**Searching among crystals that contain germanium for a prescribed effective hole mass**

The effective hole mass is to be calculated, candidate by candidate, for 12 crystals that contain germanium until one matches 1.000 mₑ within 0.070 mₑ. All runs use LDA in Quantum ESPRESSO. The candidates and their band gap, as obtained in earlier calculations, are:

\begin{tabular}{lrr}
\hline
candidate & structure & band gap (eV) \\
\hline
ZrTiGe2O6 & I4mm & 1.464 \\
Mg2SiGeAs4 & I-4 & 1.062 \\
ZrGe5N8 & R-3m & 0.983 \\
LiGe3P3 & Pmc2\_1 & 0.622 \\
ZrPtGe & half-Heusler & 1.285 \\
Si4GeC5 & R3m & 1.166 \\
Zr2GeSnO8 & Immm & 1.863 \\
HfSiGeSnO8 & I-4m2 & 2.441 \\
Ca2TiGeN4 & I-4 & 2.816 \\
Ca2SiGeO6 & Fm-3m & 2.473 \\
HfTiSiGeO8 & I-4m2 & 2.934 \\
GeSiC2 & P-4m2 & 1.441 \\
\hline
\end{tabular}

Guided by earlier results for crystals that contain germanium, in which the effective hole mass is mostly larger where the band gap is larger, the search proceeds accordingly.

The search begins with HfSiGeSnO8. Its calculated effective hole mass is 2.169 mₑ. The result exceeds the target. We turn to Si4GeC5, whose band gap is smaller at 1.166 eV, and obtain 0.525 mₑ. Drawing a straight line through the last two results suggests a band gap near 1.534 eV. The nearest remaining candidate is ZrTiGe2O6 (1.464 eV), giving 0.608 mₑ. To raise the result, the search moves to a larger band gap with Zr2GeSnO8 (1.863 eV), which gives 1.646 mₑ. Outcome of the search: no match. The guiding rule and the data so far call for a band gap between 1.464 eV and 1.863 eV. No untried candidate lies in this window. Across four runs, the closest value, 0.608 mₑ, was obtained for ZrTiGe2O6.